My aim was to find the thickness of a film with (001) faces for which the mean nearest-neighbour distance of NbW2 (I4/mmm) comes to 2.731 Å with an accuracy of 0.003 Å. I did this with PBE in CP2K. Only 4.8, 9.7, 14.5 and 19.4 Å could be used as settings in my runs.

The first calculation was at 14.5 Å, and the result was 2.719 Å. The first result was too low. To see which direction would bring it up, I also calculated at 4.8 Å and got 2.675 Å. That step took me further from the target. I therefore went to the other side and calculated at 19.4 Å, getting 2.730 Å. The result is within the tolerance, which ended the search after three runs.